Here I determine the biaxial strain in the (10-10) plane at which Al2GaN3 (P3m1) reaches a minimum direct gap of 4.04 eV, within 0.02 eV, by calculation with HSE06@PBE in GPAW 26.7.0. Before these calculations, I relaxed the crystal structures with PBEsol. Runs are only possible at -0.75, 0, +0.75 and +1.5 %.

Starting at 0 %, I get 4.34 eV. This is too high, and one run does not tell me which way to go, so I try −0.75 %. It gives 4.40 eV. That moved away from the target. I turn back and run at +0.75 %, which gives 4.19 eV. A linear estimate from the last two runs puts the target at about +1.82 %. I use the nearest setting, +1.5 %, and obtain 4.04 eV. I am now within the tolerance of the target and stop after four runs.